Calculations with HSEsol+SOC in the unnamed plane-wave code are used to find out which share of Si replaced by Ge brings the lattice parameter c of Si5SnN8 (Pm) to 8.05 Å, to within 0.02 Å. Only a fixed set of settings is available for the runs, namely 0, 40, 60, 80 and 100 %.

Starting at 60 %, the calculated value is 8.00 Å. This is lower than the target. To see which direction helps, a second run is made at 100 %, with a result of 8.14 Å. Following a straight line through the last two points, the target should be reached at about 74 %. At 80 %, the closest setting available, the result is 8.06 Å. This meets the target of 8.05 Å within the tolerance, and the search ends.